I want to find the biaxial strain in the (0001) plane at which the band gap of HfS2 (CdI2 type) reaches 1.88 eV, within 0.02 eV, using HSE06@PBE calculations in GPAW. The structures are not relaxed at this level. I took them from a PBE+D3(BJ) relaxation done beforehand. My runs have to be done at one of -2, -1, 0, +1 and +2 %.

I started at 0 % and got 1.73 eV. The value is below the target. To find out which way to move, I ran +2 %, which gives 1.87 eV. This one is within tolerance: 1.87 eV at +2 %, after two runs.